# Search for a wanted density of states near the Fermi level among films that contain iridium

Among 14 films that contain iridium, the task is to find one with a density of states near the Fermi level of 0.535 states/eV per atom, within 0.040 states/eV per atom. The density of states near the Fermi level is calculated with PBEsol in VASP, one candidate at a time. The table below lists the mean nearest-neighbour distance of every candidate, taken from earlier calculations.

```
candidate,crystal structure,film,mean nearest-neighbour distance (Å)
GaIr3Ge2(001),–,"9 Å, Ga at the surface",2.46
TiIrO4(010),Cmmm,9.7 Å,1.93
Rh3Ir2(111),–,"11 Å, Ir at the surface",2.66
IrSi2(111),–,"10 Å, Si at the surface",2.43
FeIrRu(0001),–,"13 Å, Fe at the surface",2.60
NbIrSi(001),Pnma,10.9 Å,2.47
Al3Cu2Ir(010),Cmmm,12.5 Å,2.56
Ir3RuO8(100),Cmmm,9.5 Å,1.95
IrW(100),Pmma,4.4 Å,2.58
RhIr3(100),I4/mmm,5.7 Å,2.63
NiIrSiGe(110),Pmm2,4.5 Å,2.38
IrRuSi4(11-20),R-3m,3.8 Å,2.35
Al2RhIr(110),P4/mmm,4.2 Å,2.56
AlCoCuIr(110),–,"8 Å, Co at the surface",2.47
```

Earlier results for films that contain iridium show that those with a larger mean nearest-neighbour distance mostly have a higher density of states near the Fermi level. This guides the choice of candidates.

1. We start with Ir3RuO8(100), which gives 0.618 states/eV per atom.
2. This is too high, so the next candidate has a smaller mean nearest-neighbour distance: TiIrO4(010), whose mean nearest-neighbour distance is 1.93 Å. It gives 0.519 states/eV per atom.

That value is close enough to 0.535 states/eV per atom, so this crystal is the one sought, found after two runs.